Which of the 10 crystals of three elements reaches a mean nearest-neighbour distance of 2.1660 Å, within 0.0200 Å? The candidates are calculated in turn with RPBE, using VASP 6.6.1.

The table below lists the candidates together with their mean atomic mass, which is already known.

```
candidate             mean atomic mass (u)
TiSnO4 (Cmmm)                         38.4
ScInN2 (Pmmn)                         46.9
GaInSe2 (P4/mmm)                      85.6
TaGaC2 (P6_3mc)                       68.7
TiNbN (P3m1)                          51.6
Al5InAs6 (P31m)                       58.3
PdWSi (half-Heusler)                 106.1
SiGe2Sn (R3m)                         73.0
ZrHfN2 (P-6m2)                        74.4
Ti4C3N (Pm-3m)                        30.2
```

Since earlier results for crystals of three elements show that a higher mean atomic mass mostly comes with a larger mean nearest-neighbour distance, the candidates are chosen with this in mind.

Starting with PdWSi, the mean nearest-neighbour distance is found to be 2.5667 Å.

This is too high, so a crystal with a lower mean atomic mass is chosen next: SiGe2Sn, with a mean atomic mass of 73.0 u. It gives 2.5165 Å.

The result exceeds the target. The next candidate therefore has a lower mean atomic mass: ScInN2 (46.9 u), which gives 2.2809 Å.

From the last two results, a linear estimate places the target near a mean atomic mass of 34.2 u. Ti4C3N, with 30.2 u, is the nearest candidate left and gives 2.1694 Å.

With this value the target of 2.1660 Å is met within the tolerance, and this crystal is taken as the one sought.